Which of 9 crystals that contain beryllium has a formation energy of −2.30 eV/atom, within 0.09 eV/atom, was determined by calculating the formation energy of the candidates one by one with PBE in VASP.

Earlier calculations provide the mean nearest-neighbour distance for every candidate. These values are given below.

```
candidate      structure  mean nearest-neighbour distance (Å)
BeCdSeS               Cm                                 2.26
ZrBe                C2/m                                 2.49
LiBe2SiGe         P4/nmm                                 2.38
BeCuP             P4/nmm                                 2.24
ZnBeTeSe             R3m                                 2.35
Zn3Be3Se2S4           Cm                                 2.19
BeCd2HgTe4            Pm                                 2.66
BeSiN2            Pna2_1                                 1.75
BeO          zinc blende                                 1.66
```

For crystals that contain beryllium, earlier results indicate that the formation energy is mostly higher when the mean nearest-neighbour distance is larger. This relation was applied in selecting the candidates.

A value of 0.03 eV/atom was obtained for the first candidate, LiBe2SiGe. A crystal with a smaller mean nearest-neighbour distance was required, since the result was too high. For BeO (zinc blende), with 1.66 Å, the calculation yielded −2.76 eV/atom. A straight line through the last two results put the target at a mean nearest-neighbour distance of about 1.78 Å. Of the candidates left, BeSiN2 came nearest, at 1.75 Å, and gave −1.23 eV/atom. The search was ended without a match after three runs. From the results obtained and the rule used to guide the search, the wanted crystal would be expected to have a mean nearest-neighbour distance between 1.66 Å and 1.75 Å, but none of the untried candidates falls within this interval. The closest value was found for BeO (zinc blende), at −2.76 eV/atom.